# Finding the strain along [001] under uniaxial stress at which SnS2 (Fd-3m) reaches a target band gap

Which strain along [001] under uniaxial stress gives SnS2 (Fd-3m) a band gap of 1.020 eV? We accept results within 0.009 eV. The calculations use FLEUR MaX-R8.1 with WC. Before these calculations, all structures had been relaxed with HSE06. The choice is limited to -3.6, -2.4, -1.2 and 0 %. A run at a setting in between is not possible.

We begin with 0 % and obtain 1.201 eV. The first setting lies at the end of the range. Its value is too high. So the search continues on the one side that is left, with -1.2 %. This gives 1.140 eV. A linear estimate puts the target at about -3.6 %. We choose the nearest setting, -3.6 %. The run gives 1.025 eV. This meets the target. The search is over after three runs.